Candidates from a set of 13 crystals of space group P3m1 that contain nitrogen are calculated in turn, with PBE in ABINIT, until one has a minimum direct gap within 0.060 eV of 0.742 eV.

For each candidate, the formation energy is already available from previous calculations.

| candidate | formation energy (eV/atom) |
|---|---|
| Sc3Al3Ga2N8 | -1.1999 |
| Ga2InB3N6 | -0.1699 |
| ScBN2 | -0.6942 |
| Al4GaInN6 | -0.9287 |
| YAl4GaN6 | -1.1327 |
| YScGaN3 | -1.1307 |
| Al2InBN4 | -0.5945 |
| Al3InN4 | -0.9338 |
| Al2GaInN4 | -0.7134 |
| ScAlGa2N4 | -0.9484 |
| GaAl3N4 | -1.1645 |
| Y3Al3Ga2N8 | -1.0088 |
| ScAlInN3 | -0.8363 |

The choice is guided by earlier results for crystals of space group P3m1 that contain nitrogen. In these, a higher formation energy mostly accompanies a smaller minimum direct gap. The first candidate is GaAl3N4. Its minimum direct gap comes out as 3.211 eV. To bring the value down, a candidate with a higher formation energy is taken: Ga2InB3N6, at -0.1699 eV/atom. The result is 0.718 eV. This crystal fulfils the condition. The search ends after two runs.